This memo describes a search for the biaxial strain in the (0001) plane at which GaBP2 (P3m1) has a minimum direct gap of 0.993 eV, with a tolerance of 0.007 eV. The calculations use LDA in SIESTA 5.4.2. All crystal structures had been relaxed with PBEsol before the present calculations were made. Calculations are available only at the following settings: -0.5, 0, +0.5 and +1 %.

The first run, at 0 %, gives 1.044 eV. This is above the target. As a single run does not show in which direction to move, a second run is made at +1 %. It gives 0.948 eV. Drawing a straight line through the two most recent results gives an estimate of about +0.53 %. At +0.5 %, the nearest setting available, the value is 0.997 eV. With 0.997 eV at +0.5 %, the result lies within the tolerance, and the search is concluded after three runs.